Calculations with the unnamed code at the PBE level are applied to 10 crystals that contain oxygen, one at a time, to find a crystal whose band gap is 1.5 eV within 0.1 eV. As a starting point, the volume per atom of every candidate is available from earlier calculations, and these values are given in the following table.

```
candidate	structure	volume per atom (Å³)
Pb4O	P4/mmm	28.1
Hg2O	Pnnm	19.3
AlGa3O6	R3	9.7
Ga2Ge3O	P4/mmm	20.7
KSb2O5	P6/mmm	20.4
Hf3NbO	R-3m	24.7
Ta2Bi2O	P4/mmm	20.6
BaZr2O5	Cmmm	14.6
Be3Te2O	P4mm	20.5
Si3Ge5O16	Imm2	9.1
```

Among crystals that contain oxygen, earlier results indicate that a larger volume per atom mostly goes together with a smaller band gap, which served as a guide in selecting the next candidate.

1. Beginning with Hf3NbO, one obtains a band gap of 0.0 eV.
2. Too low a result leads next to Hg2O, whose volume per atom of 19.3 Å³ is smaller, and the calculation gives 0.1 eV.
3. Since the target is undershot, the next candidate is AlGa3O6, whose volume per atom is smaller at 9.7 Å³, and it returns 3.0 eV.
4. A straight line through the last two points indicates a volume per atom of about 14.7 Å³, and BaZr2O5, whose volume per atom of 14.6 Å³ is the nearest among the rest, returns 2.8 eV.

In this case the search was unsuccessful. Its guiding rule and the data gathered indicate that the wanted crystal would have a volume per atom between 14.6 Å³ and 19.3 Å³. Because no untested candidate lies within that interval, the search stopped at this point, with BaZr2O5's value of 2.8 eV as the nearest result.